**Candidates for a target effective hole mass among crystals of space group C2/m**

The task is to find which of 13 crystals of space group C2/m has an effective hole mass of 0.728 mₑ, within 0.090 mₑ. Single-candidate runs with SCAN in VASP 6.6.1 are used. The crystal structures were relaxed beforehand with r2SCAN.

The band gap of each candidate, known from earlier calculations, is listed below.

| candidate | band gap (eV) |
|---|---|
| YSc2AlN4 | 0.8 |
| Al3In5N8 | 1.6 |
| Y2Sc2InN5 | 1.2 |
| ScAl4InN6 | 2.9 |
| TaGaO4 | 4.6 |
| Ba4NbInO8 | 2.8 |
| HfSiGe2O8 | 3.0 |
| Lu2Si2O7 | 5.2 |
| Y2Sc2GaN5 | 0.9 |
| Zr2HfSiO8 | 3.0 |
| Y2Sc2AlN5 | 0.7 |
| Sc2Si2O7 | 4.9 |
| HfTi2SiO8 | 2.2 |

Earlier results for crystals of space group C2/m show that those with a larger band gap mostly have a larger effective hole mass. This guides the choice of candidates.

HfTi2SiO8 is taken first. Result: 2.303 mₑ. Too high. Moving to a smaller band gap, Y2Sc2AlN5 (0.7 eV) is calculated next and gives 0.424 mₑ. From the last two results, a linear estimate places the target at a band gap of about 0.9 eV. The candidate nearest to this is Y2Sc2GaN5, with a band gap of 0.9 eV. It gives 0.503 mₑ. The value is below the target. The next candidate, Y2Sc2InN5, has a larger band gap (1.2 eV) and gives 0.581 mₑ. A straight line through the previous two results gives a band gap of about 1.8 eV for the target. Next is Al3In5N8 (1.6 eV), the nearest remaining, with 0.687 mₑ. This meets the target within the tolerance, and the search among the crystals ends here.